rev-vdW-DF2 calculations in VASP 6.6.1 are used to find the biaxial strain in the (001) plane at which the mean nearest-neighbour distance of WTeS (Pm) equals 2.5337 Å to within 0.0008 Å. Runs are available at -1, 0, +1 and +2 % and at no other settings.

We begin at 0 % and obtain 2.5227 Å. The value obtained so far is too low. Since stretching a crystal usually moves its atoms apart, the next run uses +1 %, which gives 2.5281 Å.

At +2 %, the available setting closest to the linear estimate of +2.0 % from the last two runs, the result is 2.5339 Å. The target is reached at +2 %, where the result is 2.5339 Å. In total the search needed three runs.